Tuning the volume per atom of Si2GeN4 (P2_1/m) by biaxial strain in the (001) plane

We seek the biaxial strain in the (001) plane that brings the volume per atom of Si2GeN4 (P2_1/m) to 10.67 Å³. The tolerance is 0.04 Å³. Calculations use PBEsol in VASP 6.6.1. Calculations are available only at -3, -1.5, 0, +1.5 and +3 %.

The first run, at 0 %, gives 11.07 Å³. Because stretching a crystal usually gives it more volume, a result that is too high points to -3 %. That setting gives 10.65 Å³.

The target is reached within the tolerance. In total, two runs were made. Interpolated, the setting for exactly 10.67 Å³ is about -2.86 %.